# Crystals that contain barium screened by elastic constant C13

We search 11 crystals that contain barium for a crystal whose elastic constant C13 is 18 GPa to within 3 GPa. Each candidate is calculated separately with r2SCAN, using VASP.

The formation energy of each candidate is known from earlier calculations and is listed in the table below.

```json
[
  {"candidate": "Ba2TaAlO6", "structure": "P4/mmm", "formation energy (eV/atom)": -3.29},
  {"candidate": "BaSrZr2O6", "structure": "P4/mmm", "formation energy (eV/atom)": -3.62},
  {"candidate": "BaNbPO2", "structure": "P4/mmm", "formation energy (eV/atom)": -2.09},
  {"candidate": "BaSbPO2", "structure": "P4/mmm", "formation energy (eV/atom)": -1.21},
  {"candidate": "BaTaPO2", "structure": "P4/mmm", "formation energy (eV/atom)": -2.16},
  {"candidate": "BaGeF6", "structure": "R-3m", "formation energy (eV/atom)": -3.38},
  {"candidate": "Ba2TiPbO6", "structure": "P4mm", "formation energy (eV/atom)": -2.67},
  {"candidate": "BaAlGa", "structure": "P-6m2", "formation energy (eV/atom)": -0.44},
  {"candidate": "BaSiF6", "structure": "R-3m", "formation energy (eV/atom)": -3.84},
  {"candidate": "BaMg2Bi2", "structure": "P-3m1", "formation energy (eV/atom)": -0.80},
  {"candidate": "Ba3P", "structure": "P6_3/mcm", "formation energy (eV/atom)": -0.71}
]
```

The choice is guided by earlier results for crystals that contain barium, in which a higher formation energy mostly goes with a lower elastic constant C13.

1. Ba2TiPbO6 is the first candidate. Its result is 76 GPa.
2. Because the last result is too high, the next choice is Ba3P, a crystal with a higher formation energy (-0.71 eV/atom). It gives 3 GPa.
3. From a straight line through the two most recent results, the target corresponds to a formation energy of about -1.11 eV/atom. The closest remaining crystal is BaSbPO2 (-1.21 eV/atom), with a result of 26 GPa.
4. We next take BaMg2Bi2, whose formation energy of -0.80 eV/atom is closest to the linear estimate of -1.04 eV/atom from the last two results. It gives 20 GPa.

This matches the target of 18 GPa within the tolerance, so this crystal is the one we were looking for, found after four runs.